This page records a search among 8 crystals of space group I-42d for a lattice thermal conductivity at 300 K of 7.9 W/(m K) (tolerance 0.3 W/(m K)). Calculations were done one by one with r2SCAN in the unnamed code. Earlier calculations already give the transverse speed of sound for all candidates. Here they are:

```
candidate  transverse speed of sound (km/s)
CdGeAs2                                2.37
GaAgSe2                                1.75
ZnGeAs2                                2.88
GaAgTe2                                1.75
AlCuSe2                                2.57
InCuTe2                                1.92
CdSiAs2                                2.63
CdSnAs2                                2.14
```

In earlier results for crystals of space group I-42d, the lattice thermal conductivity at 300 K is mostly higher when the transverse speed of sound is higher. This trend guides the choice.

1. For GaAgSe2, the first one I calculated, the lattice thermal conductivity at 300 K is 1.0 W/(m K).
2. Since the result is below the target, I picked CdGeAs2, with a higher transverse speed of sound of 2.37 km/s. Its result is 7.5 W/(m K).
3. Below the target, so I went to a higher transverse speed of sound. AlCuSe2 (2.57 km/s) gives 5.9 W/(m K).
4. The result for AlCuSe2 moved away from the target, against the rule of thumb, so transverse speed of sound is not all that counts. I continued the search. To bring the value up I chose CdSiAs2, with a higher transverse speed of sound (2.63 km/s). It gives 8.0 W/(m K).

That matches the target of 7.9 W/(m K) within the tolerance, so this crystal is the one, found after four runs.